**Strain along [001] under uniaxial stress needed for a chosen volume per atom in W2MoSi3Ge3 (Cm)**

For W2MoSi3Ge3 (Cm), we look for the strain along [001] under uniaxial stress that brings the volume per atom to 14.433 Å³, to within 0.020 Å³, using PBE calculations in CP2K. Runs can be done only at -1.5, -0.75, 0, +0.75 and +1.5 %, and at no other settings.

The search opens with a run at 0 %. The result is 14.587 Å³. The value so far is too high. Since stretching a crystal usually gives it more volume, the next run uses −0.75 %, which gives 14.509 Å³. Drawing a straight line through the last two results puts the target near −1.48 %. We run the nearest available setting, −1.5 %, and get 14.432 Å³. At −1.5 % the result is 14.432 Å³, which meets the target of 14.433 Å³. That took three runs.